Using TPSS in VASP, we calculate the effective hole mass of 9 crystals of space group Cm that contain arsenic one by one until one reaches 0.188 mₑ within 0.004 mₑ. Before these calculations, all structures had been relaxed with r2SCAN. Known band gap of the candidates, from earlier calculations:

| candidate | band gap (eV) |
|---|---|
| Ga5InAs5P | 0.554 |
| Al5Ga3Sb3As5 | 0.416 |
| Al5Ga3Sb2As6 | 0.822 |
| Al5InAs5P | 1.516 |
| Al5Ga3As8 | 1.208 |
| AlGa4InAs5P | 0.700 |
| Al3Ga2InAs5P | 1.202 |
| Al2Ga3InAs5P | 0.830 |
| AlGa5As2P4 | 1.464 |

The choice is guided by earlier results for crystals of space group Cm that contain arsenic: there, a larger band gap mostly means a larger effective hole mass. Starting with Al5InAs5P, we obtain an effective hole mass of 0.279 mₑ. This is too high, so next is a crystal with a smaller band gap: Al5Ga3Sb2As6, with 0.822 eV. It gives 0.164 mₑ. Below target. The next candidate, Al2Ga3InAs5P, has a larger band gap of 0.830 eV and gives 0.147 mₑ. Al2Ga3InAs5P goes against the expected trend and lands further from the target, so more than band gap matters here. The search continues. Since the value is too low, we pick Al3Ga2InAs5P, whose band gap is larger at 1.202 eV. The result is 0.191 mₑ. This crystal is therefore the one looked for. Search complete after four runs.